### Finding a target longitudinal speed of sound among crystals that contain phosphorus

Among 13 crystals that contain phosphorus, one is sought with a longitudinal speed of sound of 4.50 km/s, within 0.10 km/s. Since each longitudinal speed of sound must be calculated with PET-OMAD-S in UPET, the candidates are taken one by one. Values of the mean nearest-neighbour distance from earlier calculations are available for all candidates and are listed below.

```
candidate	mean nearest-neighbour distance (Å)
Mo3PC2 (R32)	2.242
MoP (NiAs type)	2.446
Ta3NbP4 (C2)	2.511
In3AsP2 (Imm2)	2.559
Sr2CaMgCu4P4 (C2/m)	2.525
B5Sb2P3 (R3m)	2.002
Al3As2P (Cm)	2.405
B4PN3 (Cm)	1.618
BaCd2P2 (P-3m1)	2.755
GaIn2P3 (I-4m2)	2.460
Nb3AsP2 (C2)	2.522
Cu3PS4 (P2_1)	2.151
Al2In2SbAs2P (C2)	2.477
```

Since earlier results for crystals that contain phosphorus show that a larger mean nearest-neighbour distance mostly comes with a lower longitudinal speed of sound, the candidates are chosen with this in mind.

The calculation for Mo3PC2, the first candidate, yields 7.91 km/s. The result exceeds the target. The next candidate therefore has a larger mean nearest-neighbour distance: In3AsP2 (2.559 Å), which gives 4.45 km/s. This crystal is therefore the one that was sought, and the search ends here.